**The density of crystals of three elements and the choice of a crystal**

Calculations with rev-vdW-DF2 in CP2K 2026.2, one candidate at a time, are to find which of 13 crystals of three elements has a density of 8.7 g/cm³ within 0.3 g/cm³.

The mean atomic mass of each candidate is already known and is listed below.

```
candidate,structure,mean atomic mass (u)
ScAgSe2,P-3m1,78
NiSO,R3m,36
Mg2CdS3,I-4m2,43
K4ZnAs2,R-3m,53
Nb6InSn,Pm-3,99
BaIF,P4/nmm,94
ZrTa2C3,P-3m1,82
LiPt2Ge,Heusler,117
SrCu2Sb2,P4/nmm,92
Zn2PBr,R3m,60
ZrSeS,P-3m1,67
LiCdBi,P4/nmm,109
W2Te3S,Cm,130
```

In crystals of three elements, as earlier results show, the density mostly rises with the mean atomic mass, being higher where the mean atomic mass is higher, and the choice follows this. The search starts with NiSO, which gives 4.4 g/cm³. Since the result is too low, ScAgSe2 is taken next, with its higher mean atomic mass of 78 u. It gives 5.9 g/cm³. The result is too low, which points to a higher mean atomic mass. The next candidate is therefore Nb6InSn, with a mean atomic mass of 99 u, and it gives 8.7 g/cm³. This crystal is therefore the one sought, found after three runs.